Search among oxygen-doped crystals that contain nitrogen for a wanted change in volume per atom

Among 12 oxygen-doped crystals that contain nitrogen, we looked for a crystal with a change in volume per atom of 0.67 %, within 0.05 %. Each candidate was calculated separately with PBE in the unnamed code. Earlier calculations had given the distance to the site's neighbours for every candidate. The values were as follows.

\begin{tabular}{lrrr}
\hline
candidate & crystal structure & defect & mean distance to neighbours (Å) \\
\hline
Sc2GaInN4 & P3m1 & O-doped, cell of 32 atoms & 2.1961 \\
MoN & P6\_3mc & O-doped, cell of 32 atoms & 2.2459 \\
Y2ScInN4 & I-4m2 & O-doped, cell of 32 atoms & 2.4372 \\
ZnAl6SiN8 & Pm & O-doped, cell of 32 atoms & 2.0044 \\
Zr4HfTiN6 & Cm & O-doped, cell of 36 atoms & 2.3295 \\
Zr2Hf2N3 & R3m & O-doped, −0.8\% biaxial strain in the (0001) plane, cell of 28 atoms & 2.3490 \\
Nb2CN & Imm2 & O-doped, cell of 32 atoms & 2.2828 \\
MgGeN2 & R3m & O-doped, cell of 64 atoms & 1.8546 \\
Zr4HfC2N3 & Cm & O-doped, cell of 30 atoms & 2.3856 \\
Y2ScAlN4 & R-3m & O-doped, cell of 32 atoms & 2.3564 \\
La2PN & R-3m & O-doped, +1\% biaxial strain in the (0001) plane, cell of 28 atoms & 2.7754 \\
Al5GaN6 & Cm & O-doped, cell of 36 atoms & 1.9989 \\
\hline
\end{tabular}

The choice of the next candidate followed earlier results for oxygen-doped crystals that contain nitrogen, in which a larger distance to the site's neighbours was mostly accompanied by a smaller change in volume per atom.

The search began with O-doped Y2ScAlN4. Its change in volume per atom was calculated as −0.22 %. The value fell short of the target, so the search turned to a crystal with a smaller distance to the site's neighbours, O-doped Al5GaN6 at 1.9989 Å. The result was 1.03 %. Drawing a straight line through the last two results gave a distance to the site's neighbours of about 2.1019 Å for the target. We chose O-doped Sc2GaInN4, whose distance to the site's neighbours of 2.1961 Å was nearest among those left, and obtained 0.66 %. This was the crystal we had been looking for, and the search ended there.